## Selection of a crystal from films with (11-20) faces by its electron affinity

Sought: a crystal among 13 films with (11-20) faces whose electron affinity is 3.593 eV, within 0.080 eV. The electron affinity is obtained with PBEsol in the unnamed plane-wave code, for one candidate at a time.

The following table lists the candidates together with their band gap, taken from earlier calculations.

| candidate | crystal structure | film | band gap (eV) |
|---|---|---|---|
| MgZn2N2(11-20) | P-3m1 | 9.9 Å | 0.44 |
| MgZn4SeS4(11-20) | R3m | 7.7 Å | 2.42 |
| AlIn2P3(11-20) | P3m1 | 4.1 Å | 1.90 |
| In2TlP3(11-20) | P3m1 | 8.4 Å | 0.95 |
| Ga3AlAs4(11-20) | R3m | 6.0 Å | 0.16 |
| La2MgMnO6(11-20) | R-3 | 5.5 Å | 0.93 |
| Al4PN3(11-20) | P3m1 | 8.2 Å | 0.94 |
| CaCuP(11-20) | P6_3/mmc | 8.0 Å | 0.77 |
| MgCN2(11-20) | P6_3/mmc | 6.5 Å | 3.24 |
| Si6GeC(11-20) | R3m | 3.7 Å | 0.50 |
| AgBr(11-20) | wurtzite | 4.4 Å | 2.11 |
| AlInAs2(11-20) | R3m | 6.2 Å | 0.37 |
| AlGaIn3Sb5(11-20) | R3m | 9.0 Å | 0.70 |

In the earlier results for films with (11-20) faces, the electron affinity was mostly smaller for crystals whose band gap is larger. This trend guided the order in which candidates were examined.

First, AlIn2P3(11-20) is calculated, giving an electron affinity of 3.736 eV. Since the value is too high, a candidate with a larger band gap is chosen. AgBr(11-20) (2.11 eV) gives 3.758 eV. Against expectation, AgBr(11-20) gives a value further from the target. The band gap thus does not account for everything, and further candidates are calculated. A crystal with a larger band gap is required, as the last value is too high. MgZn4SeS4(11-20), whose band gap is 2.42 eV, yields 3.554 eV. The target 3.593 eV is thereby met, so this crystal was taken as the one looked for.